The exercise asked at which thickness of a film with (110) faces the electron affinity of ZnBeO2 (I-42d) reached 3.604 eV, within 0.006 eV. Calculations with PBE in VASP were used to answer it. Runs could be carried out only at 4.6, 6.1, 7.6 and 9.1 Å, so the search was restricted to these settings.

The first run, at 7.6 Å, gave 3.631 eV. The value was too high. Since one run could not tell us the direction, we tried 6.1 Å next and obtained 3.602 eV. This fell within the tolerance, so the search was complete after two runs.